Here the search is over 16 crystals that contain tin for a mean nearest-neighbour distance of 2.62 Å, allowing 0.05 Å. The calculations are done one at a time with PBE in VASP 6.6.1. For each candidate, the known mean atomic mass is given in the following table.

```
candidate,structure,mean atomic mass (u)
ZnAg2SnS4,I-42m,66
Ge2Sn3C9,R3m,44
SnSiO4,Pmma,35
Sn2Pb2TeSe3,Pmmm,127
CuAgPdSn,F-43m,99
Sr4ZrSn3O12,P4/m,49
Ca2Sn3Pb3,P-4m2,132
TiSnPb2O6,Amm2,68
Na6Sn2S7,C2/c,40
TiGe2SnO6,Pmm2,41
YRu3SiSn,P-6m2,90
In2Au3SnBi3,P3m1,174
MgSnN2,P-4m2,43
In2CuAg3Sn2,Pm,107
Au3Pd3Sn2,R-3m,143
Rb2CdSnBr6,P4/mmm,88
```

Earlier results show that, for crystals that contain tin, those with a higher mean atomic mass mostly have a larger mean nearest-neighbour distance. The choice of candidates follows this. The first candidate is SnSiO4, with a mean nearest-neighbour distance of 1.72 Å. That falls short, so the next candidate is In2CuAg3Sn2, with a higher mean atomic mass of 107 u. Its result is 2.82 Å. Fitting a straight line to the last two results suggests a mean atomic mass of about 94 u. Among the remaining candidates, YRu3SiSn (90 u) is nearest, and it gives 2.64 Å. This crystal matches the target within tolerance, which ends the search.